Using PET-OMAD-S in UPET 0.3.1, the Young's modulus is calculated for one candidate after another, in order to find which of 12 crystals that contain nitrogen reaches 288 GPa within 10 GPa. The values of volume per atom from earlier calculations are collected in the following table.

| candidate | volume per atom (Å³) |
|---|---|
| Zr3Hf3WN7 (I4mm) | 11.33 |
| Al3Ga3In2N8 (Pm) | 12.00 |
| BaSrIN (R3m) | 28.28 |
| Nb3C2N (P6_322) | 10.75 |
| YAlIn2N4 (Pm) | 14.57 |
| Y3InN4 (I4/mmm) | 13.94 |
| Zr2HfTi3N6 (C2/m) | 10.58 |
| Y2ScAlN4 (R-3m) | 11.97 |
| Hf4CN (I-4m2) | 15.81 |
| Hf3TiNb2N6 (C2/m) | 10.77 |
| Sc5AlN6 (P31m) | 12.61 |
| TiMo3CN (Imm2) | 11.95 |

Among crystals that contain nitrogen, the Young's modulus has in earlier results mostly fallen as the volume per atom rises, and the search is guided accordingly.

Starting with Sc5AlN6, the calculated Young's modulus is 194 GPa.

Since the value is too low, a candidate with a smaller volume per atom is chosen, namely Zr2HfTi3N6 (10.58 Å³). The calculation gives 377 GPa.

The last two results suggest, by a linear estimate, a volume per atom of about 11.57 Å³. Zr3Hf3WN7 is closest among those left, at 11.33 Å³. It yields 328 GPa.

Since the value is too high, a candidate with a larger volume per atom is chosen, namely Al3Ga3In2N8 (12.00 Å³). The calculation gives 220 GPa.

As the value falls short of the target, the next candidate should have a smaller volume per atom. This is TiMo3CN, at 11.95 Å³, which gives 295 GPa.

The result matches the target of 288 GPa within the tolerance, so this crystal is the one looked for, found after five runs.